# Selecting from crystals of space group Pm by minimum direct gap

The aim is to find, among 9 crystals of space group Pm, a crystal whose minimum direct gap is within 0.1 eV of 1.3 eV. Each candidate is calculated in turn with PBEsol in VASP 6.6.1. The mean atomic mass of each candidate is already known:

\begin{tabular}{lr}
\hline
candidate & mean atomic mass (u) \\
\hline
Li4MgZnSiGeO8 & 21.6 \\
Li2SeC2SN2 & 22.1 \\
Y2GaAsN4 & 47.3 \\
TaVO5 & 44.6 \\
ScAlGaInAs4 & 69.5 \\
MgSn3O4 & 55.6 \\
Cs2Y2S3O & 69.5 \\
Rb2S3N2O3 & 34.3 \\
AlGa2BAs4 & 59.6 \\
\hline
\end{tabular}

The choice uses the trend found earlier for crystals of space group Pm: a higher mean atomic mass mostly comes with a smaller minimum direct gap.

For the first candidate, Li4MgZnSiGeO8, the minimum direct gap is 3.8 eV. A higher mean atomic mass should lower the result, so AlGa2BAs4 (59.6 u) is calculated next, giving 0.2 eV. From the last two results, a straight line suggests a mean atomic mass of about 48.0 u. Y2GaAsN4, with 47.3 u, is nearest among the rest and gives 0.8 eV. Linearly, the last two results point to a mean atomic mass of about 37.0 u. Among the remaining candidates, Rb2S3N2O3 (34.3 u) is closest. It gives 1.3 eV. This crystal matches the target of 1.3 eV within tolerance and is the one sought, found after four runs.